The aim is to identify, among 10 crystals that contain gallium, a crystal whose elastic constant C44 is 16 GPa within 2 GPa. Candidates are calculated sequentially with SevenNet-0, using SevenNet.

For each candidate, the formation energy from earlier calculations is given in the following table.

| candidate | formation energy (eV/atom) |
|---|---|
| Al2Ga3Sb2As3 (I-4m2) | -0.29 |
| Al3Ga2As4P (R3m) | -0.46 |
| GaAlSb2 (R3m) | -0.17 |
| GaIn4Bi3As2 (I-4m2) | -0.06 |
| AlGaCu2O4 (P-3m1) | -1.73 |
| Al4GaBN6 (P3m1) | -1.09 |
| AlGa2P3 (I-4m2) | -0.50 |
| Ga6AsP5 (R3) | -0.41 |
| Sc2Al3GaIn2O12 (R3) | -2.61 |
| Zr6Ga2Ag (P-62m) | -0.24 |

Among crystals that contain gallium, a higher formation energy has in earlier results mostly gone with a lower elastic constant C44, and the choice is made accordingly. Al3Ga2As4P is calculated first. Its elastic constant C44 is 29 GPa. This is above the target, so a crystal with a higher formation energy is taken next: GaAlSb2, with a formation energy of -0.17 eV/atom. It gives 16 GPa. The result agrees with the target of 16 GPa within the tolerance, and this crystal is therefore the one that was sought.